To find which of 10 crystals of space group I4/mmm that contain silicon reaches a lattice parameter a of 4.396 Å within 0.040 Å, we ran CHGNet 0.3.0 calculations in the chgnet package, one candidate at a time. The candidates and their already known mean atomic masses were as follows.

```
candidate  mean atomic mass (u)
LaFe2Si2                  61.35
ErNi2Si2                  68.16
MoSi2                     50.71
LaPd2Si2                  81.58
TaSi2                     79.04
LaAu2Si2                 117.80
VSi2                      35.70
CoNi2Si6                  38.31
LaIr2Si2                 115.90
WSi2                      80.00
```

Among crystals of space group I4/mmm that contain silicon, a higher mean atomic mass had mostly gone with a larger lattice parameter a in earlier results, and we chose candidates accordingly.

1. First calculated was WSi2, with a lattice parameter a of 3.211 Å.
2. Too low. The next candidate, LaAu2Si2, had a higher mean atomic mass of 117.80 u and came out at 4.407 Å.

The result was within the tolerance, and the search ended with this crystal.